So, for ScAl2GaN4 (P-42m), we're looking for the biaxial strain in the (001) plane where the maximum zone-centre phonon frequency without LO shift comes out at 673.3 cm⁻¹, within 0.9 cm⁻¹. Each run is a MACE-MPA-0 calculation in MACE. Our options for the calculation are 0, +1.2, +2.4 and +3.6 %. Any answer has to be one of these.

We start at 0 % and get 692.0 cm⁻¹. Look at where we started: an end of the range, and the value was already too high. Only one direction is left, so we go to +1.2 %, which gives 684.4 cm⁻¹. Drawing a straight line through these two points, the target falls at roughly +3.0 %. We go to +2.4 %, the closest setting we can use, and get 678.0 cm⁻¹. A straight line through the last two runs hits the target at about +3.3 %. The nearest available setting is +3.6 %, and there we get 673.1 cm⁻¹. That is within the tolerance, so we stop.